The question addressed was at which pressure the lattice parameter b of Ga4As3N (Cmmm) attains 10.342 Å, within 0.007 Å. It was answered by MACE-MPA-0 calculations performed with MACE 0.3.16. Calculations can be performed only at the following settings: 0, 4, 8 and 12 GPa.

A first calculation was made at 0 GPa, yielding 10.357 Å.

A value that is too high has been obtained up to this point. Since pressure usually shortens the lattice parameters, the setting 8 GPa is selected next, and the result is 9.975 Å.

With the target lying between the results for 0 GPa and 8 GPa, the next calculation was performed at 4 GPa, which gave 10.321 Å.

The search is ended without a suitable setting. For the neighbouring settings 0 GPa and 4 GPa, results on either side of 10.342 Å were obtained, and neither lies within the tolerance. The nearest result, 10.357 Å, was given by 0 GPa. Linear interpolation between the two places the target at about 1.7 GPa.